Among 13 crystals of space group I-4m2, a crystal with a density of 6.949 g/cm³, within 0.100 g/cm³, is sought. Calculations with SevenNet-0+D3(BJ) in SevenNet 0.13.0 are carried out for one candidate after another. For all candidates, the mean atomic mass is known beforehand. The values are listed below.

| candidate | mean atomic mass (u) |
|---|---|
| Ga3As2P | 65.00 |
| ZrHfSe4 | 97.60 |
| In3As2P | 87.55 |
| Be4CdSe5 | 54.33 |
| RbGa3 | 73.66 |
| ScTaSi2O8 | 34.17 |
| ZrTiO4 | 33.85 |
| CdHg4Se5 | 130.96 |
| Al3As2P | 43.63 |
| ZrHfTi2O8 | 41.12 |
| Ge2CO2 | 37.85 |
| ZnCd2Te3 | 112.17 |
| Hf2SiSnO8 | 52.65 |

Earlier results for crystals of space group I-4m2 show that those with a higher mean atomic mass mostly have a higher density. This was used to guide the choice of candidates.

1. The calculation for the first candidate, ZrTiO4, yields 4.272 g/cm³.
2. The last value lies below the target. Moving to a higher mean atomic mass, ZnCd2Te3 (112.17 u) is calculated, and 5.756 g/cm³ is obtained.
3. A crystal with a higher mean atomic mass is required, as the last value is too low. CdHg4Se5, whose mean atomic mass is 130.96 u, yields 7.387 g/cm³.

Outcome of the search: no match found. The interval from 112.17 u to 130.96 u in mean atomic mass was pointed to by the data and by the selection rule, and no untried candidate is located there. The closest value, 7.387 g/cm³, belongs to CdHg4Se5.